# Biaxial strain in the (0001) plane needed to reach a target volume per atom in Se (P3_221)

The task is to find the biaxial strain in the (0001) plane at which Se (P3_221) has a volume per atom of 26.63 Å³, to within 0.04 Å³. The calculations use r2SCAN+rVV10 in VASP 6.6.1. The data set covers the settings -1, -0.5, 0, +0.5 and +1 % and no others.

The first run, at 0 %, gives 26.83 Å³. The value so far is too high. Since stretching a crystal usually gives it more volume, the next setting to try is −1 %, which gives 26.43 Å³. A straight line through the last two runs reaches the target at about −0.50 %. The nearest available setting is −0.5 %, which gives 26.63 Å³. That result is close enough to the target of 26.63 Å³, and no further runs are needed.